We search for the thickness of a film with (001) faces that sets the electron affinity of AlAs (Pa-3) to 4.118 eV within 0.020 eV. Each run uses r2SCAN in VASP 6.6.1. Calculations are available only at 3.5, 7, 10.4 and 13.9 Å.

At 7 Å, the first calculation yields 3.819 eV. This value is too low. One run does not show the direction, so we try 10.4 Å. It gives 4.059 eV.

The direction is correct and the distance is not yet sufficient. A run at 13.9 Å returns 4.113 eV. The search is complete after three runs, as this result lies within the tolerance.

The table below gives every run in chronological order.

| thickness (Å) | electron affinity (eV) |
|---|---|
| 7 | 3.819 |
| 10.4 | 4.059 |
| 13.9 | 4.113 |